We look for the strain along [0001] under uniaxial stress at which the density of CdSnO3 (R-3) reaches 7.26 g/cm³, within 0.01 g/cm³, using LDA in VASP 6.6.1. Only the settings -1.5, 0, +1.5 and +3 % are available for runs.

First, at -1.5 %: 7.37 g/cm³. So far the result is too high. Given that stretching a crystal usually lowers its density, 0 % is the natural next step, and it gives 7.31 g/cm³. From a straight line through the two latest results, the target should lie near +1.2 %. The closest setting, +1.5 %, gives 7.26 g/cm³. This lies within the tolerance of the target, so the search ends after three runs.